Finding the right strain along [001] under uniaxial stress for the minimum direct gap of SiGe3 (C2/m)

In this part we want to find the strain along [001] under uniaxial stress at which the minimum direct gap of SiGe3 (C2/m) reaches 0.294 eV, within 0.020 eV. To answer this we ran calculations with r2SCAN in the unnamed plane-wave code. The runs were limited to 0, +1, +2 and +3 %, so no other settings were available to us.

At 0 %, the result is 0.644 eV. The value from the first run, at the extreme setting, was too high. With only one direction left to go, we moved on to +2 %. This run gave 0.417 eV. From a straight line through the last two runs we expect the target at about +3.1 %. The nearest setting is +3 %, giving 0.295 eV. That is within the tolerance, so the search stops here.